The question here is at which pressure the band gap of Al2SbP (R3m) reaches 0.420 eV, within 0.004 eV. We answer it with PBE calculations in GPAW. You can choose from 0, 0.5, 1 and 2 GPa. Other settings cannot be run.

We start at 0 GPa and get 0.378 eV. With the first run at the end of the range already too low, every remaining candidate lies on one side. The workflow picks 0.5 GPa and obtains 0.399 eV.

A straight line through the last two runs reaches the target at about 1.00 GPa. The nearest available setting is 1 GPa, which gives 0.420 eV. Since the value is within the tolerance, the workflow stops at this point.

Every run so far appears in the table below, in the order in which it was made.

```
pressure (GPa),band gap (eV)
0,0.378
0.5,0.399
1,0.420
```